The question is at which biaxial strain in the (001) plane the strain normal to the plane of ZrPtSi (Pnma) reaches −0.9 %, within 0.2 %. I answered it with PBEsol calculations in the unnamed code. The runs are limited to -3, -1.5, +1.5 and +3 %.

At −1.5 %, the first result is 1.1 %.

Right now the value is too high. Since a crystal that is stretched in a plane usually gets thinner across it, I moved to +1.5 %. The value there is −1.0 %.

This one is within the tolerance. The search is finished.

An interpolation between the runs places exactly −0.9 % near +1.36 %.